Finding the biaxial strain in the (010) plane at which ScAlGaInN4 (Imma) reaches a target in-plane stress

Calculations with PBEsol in VASP are used to find the biaxial strain in the (010) plane at which the in-plane stress of ScAlGaInN4 (Imma) equals -6.43 GPa within 0.80 GPa. The choice is limited to -1.6, -0.8, +0.8 and +1.6 %, since calculations are possible at these settings and at no others.

The search begins at +0.8 %, with a result of 3.70 GPa. It is known that more stretching needs more tensile stress. Because the current value is too high, the next run used -1.6 % and obtained -7.97 GPa. The results at -1.6 % and +0.8 % bracket the target. A run at -0.8 % gives -3.89 GPa. No setting reaches the target. The neighbouring settings -1.6 % and -0.8 % bracket -6.43 GPa, but neither result is within the tolerance. The closer one is -1.6 %, at -7.97 GPa, and a straight line between the two results would reach the target at about -1.30 %.